For SiO2 (rutile), the question is which strain along [001] under uniaxial stress gives a band gap of 5.322 eV, with a tolerance of 0.030 eV. The runs use PBEsol in VASP 6.6.1. Calculations are available only at 0, +1.5, +3 and +4.5 %.

The search begins at +4.5 %, which gives 4.744 eV. At the first setting, which lies at the edge of the range, the value was too low. The search continues on the only side left, with +1.5 %, and the result is 5.125 eV.

Drawing a straight line through the last two results puts the target near -0.1 %. The run is made at 0 %, the nearest available setting, and gives 5.318 eV. This meets the target of 5.322 eV within the tolerance, which ends the search.